## Finding the pressure at which Na3SbS3 (R3c) reaches a target band gap

Which pressure gives Na3SbS3 (R3c) a band gap of 2.39 eV, allowing 0.01 eV? The answer comes from calculations with PBEsol, run in VASP. Runs can only be done at 0, 2, 4 and 6 GPa. Nothing in between is available.

At 4 GPa, the first calculation yields 2.23 eV. Too low so far, and one run alone gives no direction. At 2 GPa, the second run yields 2.34 eV.

The last step went the right way but not far enough, so the next run is at 0 GPa. It gives 2.39 eV. This lies within the tolerance, and the search ends.

Each run described in this section is given in the table, ordered by when it was made.

| pressure (GPa) | band gap (eV) |
|---|---|
| 4 | 2.23 |
| 2 | 2.34 |
| 0 | 2.39 |